Which strain along [001] under uniaxial stress gives YNbO4 (P2_1) a minimum direct gap of 3.39 eV, within 0.01 eV? Each run is an r2SCAN calculation in the unnamed code. Before the calculations, each structure was relaxed using PBEsol. Only the settings 0, +0.75, +1.5 and +2.25 % are open for runs.

The first run, at 0 %, gives 3.34 eV. With the first run at one end of the range and its value too low, there is only one direction left to search. +1.5 % comes next and yields 3.43 eV. The last two points put the target near +0.83 % on a straight line. Run at +0.75 %, the nearest available, gives 3.39 eV. This is within the tolerance, so the search ends.